Finding the pressure that gives GdInCuO4 (I4mm) the wanted lattice parameter c

We want to find the pressure at which GdInCuO4 (I4mm) has a lattice parameter c of 11.40 Å, within 0.01 Å. The runs are done with PBEsol in VASP 6.6.1. Keep in mind that calculations are available only at 0, 2, 4 and 6 GPa, so the answer has to be one of these settings.

The first run, at 0 GPa, gives 11.47 Å. So far the result is too high. Recall that pressure usually shortens the lattice parameters. Following that, we try 2 GPa next and obtain 11.40 Å. That is within the tolerance, which ends the search after two runs.